The biaxial strain in its plane giving an ionisation energy of 5.42 eV ± 0.01 eV for TlI (single layer) is sought. Runs are made with PBE in Quantum ESPRESSO 7.5. Calculations can be carried out at 0, +0.5, +1 and +2 % and at no other settings.

A first run at 0 % gives 5.34 eV. Since the first run, at the outermost setting, came out too low, the search is confined to the settings on one side of it. The next run, at +0.5 %, gave 5.38 eV.

By a straight line through the two latest results, the target lies at about +1.00 %. The run at +1 %, nearest to it, gives 5.42 eV. Result accepted: +1 % gives 5.42 eV, after three runs in all.

The table below lists each run described above, in the sequence in which it was made.

```
strain (%)  ionisation energy (eV)
0                             5.34
0.5                           5.38
1                             5.42
```